Which of the sheets that contain zirconium has the wanted band gap

We look for a crystal with a band gap of 0.270 eV, allowing 0.060 eV, among 8 sheets that contain zirconium. One candidate at a time is calculated with revPBE in SIESTA 5.4.2. The following table collects the mean nearest-neighbour distance of the candidates from earlier calculations.

| candidate | mean nearest-neighbour distance (Å) |
|---|---|
| ZrNCl | 2.366 |
| ZrBrN | 2.423 |
| ZrHfTe2Se2 | 2.786 |
| ZrSnTe4 | 2.956 |
| ZrSnS4 | 2.595 |
| ZrIN | 2.475 |
| ZrSnSe4 | 2.750 |
| ZrVSe4 | 2.615 |

Earlier data on sheets that contain zirconium show a tendency that helps here. Those with a larger mean nearest-neighbour distance mostly have a smaller band gap, and the next candidate is chosen accordingly.

1. The first calculation, for ZrSnTe4, gives a band gap of 0.000 eV.
2. Because this is too low, we try ZrHfTe2Se2, which has a smaller mean nearest-neighbour distance (2.786 Å), and obtain 0.000 eV.
3. The result falls short, and the next choice is ZrSnSe4, whose mean nearest-neighbour distance of 2.750 Å is smaller. It yields 0.000 eV.
4. The value is too low. A smaller mean nearest-neighbour distance should help, so ZrSnS4 (2.595 Å) is next. Its result is 0.265 eV.

This crystal is the one that was looked for, so the search ends here.